Question: which of 9 films that contain gold has a maximum atomic spin moment of 3.73 μB, within 0.10 μB? The maximum atomic spin moment is calculated with PBE in Quantum ESPRESSO, one candidate at a time.

Known density of states near the Fermi level, taken from earlier calculations, per candidate:

```
candidate        crystal structure                    film  DOS within 0.2 eV of the Fermi level (states/eV per atom)
Ni2AuPt(110)                     –  8 Å, Au at the surface                                                        1.4
Fe2CuAuBi2(001)                  –  8 Å, Bi at the surface                                                        1.1
TiAu3(100)                  I4/mmm                   6.4 Å                                                        0.8
Fe2CuAuP2(001)                   –   8 Å, P at the surface                                                        1.1
Mg2MnAu(0001)                    –  8 Å, Mn at the surface                                                        0.5
ZrMnInAu(110)                 P4mm                   7.4 Å                                                        0.9
Fe2CoAu(110)                  Pmmm                   8.7 Å                                                        1.0
Mn2NiAu(110)                P4/mmm                   6.3 Å                                                        0.6
Zn2CoAu(110)                P4/mmm                   6.6 Å                                                        1.0
```

For films that contain gold, earlier results indicate that the maximum atomic spin moment is mostly smaller where the density of states near the Fermi level is higher. The search uses this to decide which candidate to try.

Starting with Fe2CoAu(110) gives a maximum atomic spin moment of 2.81 μB. This is too low. The next candidate is TiAu3(100), whose density of states near the Fermi level is lower, at 0.8 states/eV per atom. It gives 0.01 μB. The result for TiAu3(100) moved away from the target, against the rule of thumb. So the density of states near the Fermi level is not all that counts. The search goes on. To bring the value up I go to a lower density of states near the Fermi level: Mg2MnAu(0001) at 0.5 states/eV per atom gives 4.08 μB. The last two results, joined by a straight line, point to a density of states near the Fermi level of about 0.5 states/eV per atom. Mn2NiAu(110), at 0.6 states/eV per atom, is the closest left. It gives 3.79 μB. That matches 3.73 μB. Search done after four runs.